**Searching crystals of space group Pm-3m that contain tellurium for a wanted elastic constant C11**

To find an elastic constant C11 of 152.03 GPa within 3.00 GPa among 9 crystals of space group Pm-3m that contain tellurium, we calculated the candidates one at a time with PBEsol in VASP. Here is the formation energy for each candidate, taken from earlier calculations.

| candidate | formation energy (eV/atom) |
|---|---|
| Na3SbTe4 | -0.171 |
| Ba3GeTe4 | -1.172 |
| Ca4Te3Se | -1.720 |
| Cd4Te3Se | -0.286 |
| Ge4Te3Se | -0.102 |
| Ag3SbTe4 | 0.078 |
| Li3SbTe4 | -0.286 |
| Sr4Te3Se | -1.791 |
| Zn4TeSe3 | -0.313 |

For crystals of space group Pm-3m that contain tellurium, earlier results point to a rule: a higher formation energy usually means a higher elastic constant C11. That guides the choice of candidates.

1. The search begins with Zn4TeSe3, at 133.72 GPa.
2. The result is below the target, so the next candidate should have a higher formation energy. Ag3SbTe4, with 0.078 eV/atom, comes out at 154.00 GPa.

This is the crystal the search was after, found after two runs.